Among 11 crystals of space group P3m1, the one with an elastic constant C11 of 98 GPa, within 7 GPa, was sought. The elastic constant C11 was calculated for one candidate at a time at the PET-OMAD-S level with UPET.

Below, the mean nearest-neighbour distance known from earlier calculations is tabulated for each of the candidates.

```
candidate    mean nearest-neighbour distance (Å)
CaMg2BiP                                   2.753
SiGe3Sn2                                   2.537
W5MoN6                                     1.979
Al2InP3                                    2.391
Si4Ge3Sn2C3                                2.132
CuAuPdSn2                                  2.633
ZrSiGeC                                    2.098
Al3SbP2                                    2.411
Ga3AsPN                                    2.179
GaInB2N4                                   1.699
GaCuS2                                     2.228
```

Among crystals of space group P3m1, a larger mean nearest-neighbour distance has been found in earlier results to go mostly with a lower elastic constant C11, and the selection was guided accordingly.

1. The first candidate was GaCuS2, for which an elastic constant C11 of 112 GPa was obtained.
2. This result is too high, so a crystal with a larger mean nearest-neighbour distance was chosen next: Al2InP3, whose mean nearest-neighbour distance is 2.391 Å. It gave 131 GPa.
3. The value for Al2InP3 runs against the assumed trend and lies further from the target, which shows that more than the mean nearest-neighbour distance is involved. Further candidates were considered. Since the value exceeded the target, SiGe3Sn2, with a larger mean nearest-neighbour distance of 2.537 Å, was calculated next, yielding 98 GPa.

With this value, the crystal sought was found, and no further candidates were examined.